Using PBEsol+D3(BJ) in VASP, we looked for the thickness of a film with (101) faces at which the electron affinity of BeO (P4_2/mnm) equals 1.608 eV to within 0.010 eV. The crystal structures used here had been relaxed beforehand with HSE06. The calculations can only be carried out at 4.6, 7, 9.3 and 11.6 Å, so the answer has to come from among these settings.

Starting from 7 Å, the result is 1.716 eV.

That is above the target. To see which way the value moves, we also ran at 9.3 Å and obtained 1.641 eV.

The value changed the right way but fell short, so we push on to 11.6 Å, which yields 1.605 eV.

With that, the result sits within the tolerance of the target, and the search closes after three runs.